The goal is the biaxial strain in the (0001) plane at which SiGe (R3m) has a maximum zone-centre phonon frequency without LO shift of 480.44 cm⁻¹, to within 1.00 cm⁻¹. Runs use Tersoff in LAMMPS. The calculations can be run at -0.5, 0, +0.5 and +1 % and at no other settings.

The first run, at +0.5 %, gives 486.97 cm⁻¹.

That is too high, and one run does not show which way to go, so a second run is made at +1 %. It gives 480.07 cm⁻¹.

This meets the target of 480.44 cm⁻¹ within tolerance, and the search ends after two runs in total.

The runs suggest, by interpolation, that exactly 480.44 cm⁻¹ lies at about +0.973 %.